This search asks which biaxial strain in the (001) plane gives Ba2TaAlO6 (P4/mmm) a volume per atom of 12.52 Å³, within 0.03 Å³. The calculations are done with PBEsol in SIESTA. Runs can be done at -2, -1, 0, +1 and +2 %, but not at any setting in between or beyond.

A first calculation at 0 % yields 12.78 Å³.

The current result is too high. Given that stretching a crystal usually gives it more volume, the setting -2 % is the sensible next step, and it yields 12.50 Å³. That falls close enough to 12.52 Å³, and the search is done.